Searching among crystals that contain aluminium for a wanted minimum direct gap

The task is to find, among 13 crystals that contain aluminium, a crystal with a minimum direct gap of 1.4 eV, give or take 0.1 eV. Calculations with PBEsol, carried out in VASP, are made for one candidate after another. Before the search begins, it helps to recall the volume per atom of each candidate, which earlier calculations have already provided. These values are given in the following table.

\begin{tabular}{lrr}
\hline
candidate & structure & volume per atom (Å³) \\
\hline
AlInAg2Se4 & I-4 & 25.7 \\
AlInCu2Se4 & I-4 & 22.7 \\
NbAlSiGeO8 & I-4m2 & 10.1 \\
AlGa7As8 & P-4m2 & 22.7 \\
AlGa2SbAs2 & I-4m2 & 24.7 \\
LaSc5Al2O12 & Cm & 11.5 \\
AlInBN3 & Cm & 10.1 \\
Y2AlIn3N6 & Cm & 12.6 \\
Al5InN6 & P31m & 11.2 \\
Al3Ga2In3P8 & Cm & 22.1 \\
AlGa7N8 & Cm & 11.2 \\
Al2Ga2InP5 & I-4m2 & 21.2 \\
Sc2AlAs2P & P-6m2 & 26.3 \\
\hline
\end{tabular}

Earlier results for crystals that contain aluminium show that those with a larger volume per atom mostly have a smaller minimum direct gap. This trend guides the choice of which candidate to try next.

1. Our first calculation is for NbAlSiGeO8, and it returns a minimum direct gap of 3.8 eV.
2. Being above the target, the result points toward a larger volume per atom, so we calculate Al3Ga2In3P8 (22.1 Å³) and find 1.4 eV.

Because this result meets the target of 1.4 eV within the tolerance, this crystal is the one the search was after.